How the thickness of a film with (11-20) faces must be set to reach the wanted electron affinity in TiSiC2 (P3m1)

The electron affinity of TiSiC2 (P3m1) is to be brought to 3.6 eV, within 0.1 eV, by choosing the thickness of a film with (11-20) faces. Each run is a PBE calculation in CP2K 2026.2. All structures were first relaxed using PBEsol. Only 4.9, 6.5, 8.1 and 9.7 Å may be used as settings for the runs.

A first calculation at 9.7 Å yields 3.1 eV.

Since the first run was already at an end of the range and came out too low, all remaining settings lie on one side. 6.5 Å is next and gives 3.3 eV.

The step was in the correct direction yet fell short, so we move further, to 4.9 Å, and obtain 3.6 eV.

This is within the tolerance of the target, so the search ends here.